This search looks for the pressure at which the volume per atom of Zn2AsI (P-6m2) hits 20.99 Å³ to within 0.04 Å³, using PBEsol as implemented in GPAW. Calculations can be done at 0, 0.5, 1 and 2 GPa, and at no other setting.

At 0 GPa the result is 21.68 Å³. The value so far is too high. Since pressure lowers the volume per atom, the next setting to try is 1 GPa, which gives 21.31 Å³. From the last two runs, a straight line predicts the target at roughly 1.86 GPa. The nearest setting on offer is 2 GPa. It yields 20.97 Å³. This is within the tolerance, and the search is complete after three runs.